# Mean nearest-neighbour distance of Hg6Te3SeS2 (P31m) as a function of biaxial strain in the (10-10) plane

The biaxial strain in the (10-10) plane at which the mean nearest-neighbour distance of Hg6Te3SeS2 (P31m) reaches 2.5866 Å, within 0.0008 Å, is sought by calculations with PET-OMAD-S+D3(BJ) in UPET. Only the settings -2.25, -1.5, -0.75 and 0 % are available for runs.

A value of 2.5990 Å results from the initial run at 0 %.

The value obtained so far is too high. Since stretching a crystal usually moves its atoms apart, -1.5 % was run next, and 2.5868 Å was obtained.

The tolerance is met, and the search is concluded after two runs.